Which of the crystals that contain gallium has the wanted volume per atom

The search covers 11 crystals that contain gallium and seeks a volume per atom of 12.22 Å³, within 0.80 Å³. Each step is one PBE calculation in VASP 6.6.1. Each candidate's mean atomic mass, known in advance, is given below.

| candidate | structure | mean atomic mass (u) |
|---|---|---|
| Sc2GaN3 | P3m1 | 34 |
| Ga3InP2 | P4mm | 64 |
| GaSb2Te2 | P6/mmm | 114 |
| Ga3N4 | P-43m | 38 |
| Ga2Te2S | P4/mmm | 85 |
| Ga3As2N | P-3m1 | 62 |
| Ga2PdS2 | P4mm | 62 |
| GaSb | P4/mmm | 96 |
| Ta3GaC3 | Pm-3m | 93 |
| GaAlN2 | R-3m | 31 |
| GaP | I-4m2 | 50 |

The choice uses a trend from earlier results for crystals that contain gallium: where the mean atomic mass is higher, the volume per atom is mostly larger. Starting with GaP, the calculation gives 20.85 Å³. Too high, so next a crystal with a lower mean atomic mass: GaAlN2, at 31 u. It gives 9.08 Å³. The result is below the target. A higher mean atomic mass is needed, so Ga3N4 (38 u) comes next and gives 13.63 Å³. Linear estimate from the last two results: mean atomic mass about 36 u. The nearest remaining candidate, Sc2GaN3 at 34 u, gives 12.10 Å³. This crystal meets the target 12.22 Å³, and the search ends.